### Identifying a crystal with a given minimum direct gap among crystals of four elements

The task is to find, among 12 crystals of four elements, a crystal whose minimum direct gap is 0.48 eV, within 0.10 eV. Each candidate is calculated in turn with PBE+D3 as implemented in GPAW. The geometries were taken from a preceding relaxation with PBEsol.

The table below lists the known mean atomic mass of every candidate.

| candidate | mean atomic mass (u) |
|---|---|
| Mg2ZnHgS4 (Cm) | 55.35 |
| Mg2ZnCdO4 (P4/mmm) | 36.30 |
| Mg2ZnHgTe4 (Cm) | 103.12 |
| LaLuMgO4 (I4mm) | 57.45 |
| Cd3TeSeS (Cm) | 95.98 |
| LaLuMgS4 (I4mm) | 66.63 |
| AlGaInSb3 (Cm) | 96.13 |
| Mg2ZnHgSe4 (Cm) | 78.81 |
| CaCdC2O6 (R-3) | 27.25 |
| Ga4SbAsP2 (I-4) | 67.19 |
| Al2In4As3P3 (Cm) | 69.24 |
| SiGeSn2O8 (C2) | 38.84 |

Earlier results for crystals of four elements show that those with a higher mean atomic mass mostly have a smaller minimum direct gap. This tendency guides the choice among the candidates. A first calculation for LaLuMgS4 yields 2.09 eV. This is too high, so a crystal with a higher mean atomic mass comes next: AlGaInSb3, whose mean atomic mass is 96.13 u. It gives 0.19 eV. A straight line through the last two results puts the target at a mean atomic mass of about 91.63 u. Of the crystals left, Cd3TeSeS comes nearest, with 95.98 u, and gives 0.54 eV. With this result, the crystal sought has been found, after three runs in total.